We want to find the strain along [11-20] under uniaxial stress that brings the volume per atom of ZnTe (P6_3mc) to 28.337 Å³, give or take 0.020 Å³, using Stillinger-Weber in LAMMPS 22 Jul 2025. Runs can be done at -0.75, 0, +0.75 and +1.5 %, but not at any setting in between or beyond.

The search begins at 0 %, with a result of 28.387 Å³.

The current result is too high. Given that stretching a crystal usually gives it more volume, the setting −0.75 % is the sensible next step, and it yields 28.310 Å³. Between −0.75 % and 0 %, two neighbouring settings, the result crosses the target of 28.337 Å³, yet neither result is close enough to count. The best we can offer is −0.75 %, which gives 28.310 Å³. Linear interpolation places the target near −0.49 %.